**Adjusting the pressure to obtain a given lattice parameter a in MgCdTe2 (P3m1)**

This section describes how I searched for the pressure at which the lattice parameter a of MgCdTe2 (P3m1) equals 4.50 Å within 0.01 Å, with calculations at the optB88-vdW level in SIESTA 5.4.2. Only 0, 2, 4 and 8 GPa can be used as settings.

The first run, at 2 GPa, gives 4.56 Å. I found the value to be too high. As pressure usually shortens the lattice parameters, the next setting to try was 4 GPa, and it gave 4.50 Å. That is close enough to the target of 4.50 Å, and no further runs were needed.